At what biaxial strain in the (0001) plane does the in-plane stress of AgAu2Sn (P-6m2) reach 0.9 GPa, within 0.2 GPa? Calculations with LDA in SIESTA answer this. The choice of setting is limited to -2, -1, +1 and +2 %.

At -1 %, the result is -0.8 GPa. Current value: too low. Because more stretching needs more tensile stress, we move to +1 %. Result: 0.9 GPa. This is within the tolerance. The search ends.